The question is simple: for which biaxial strain in the (10-10) plane does the minimum direct gap of AlAs (wurtzite) come to 1.17 eV, within a margin of 0.03 eV? Calculations with PBEsol in Quantum ESPRESSO supply the answer. The calculations can only be run at a fixed set of settings, however: 0, +1.2, +2.4 and +3.6 %.

A first calculation at +2.4 % comes out at 1.40 eV.

The result lies above the target. To learn which way to move, we need a second point, so the next run is at 0 %. It comes out at 1.68 eV.

A linear estimate from the last two runs points to roughly +4.4 %, so the next run is at +3.6 %, the nearest available, giving 1.16 eV.

That lies within the tolerance, and no further runs are needed.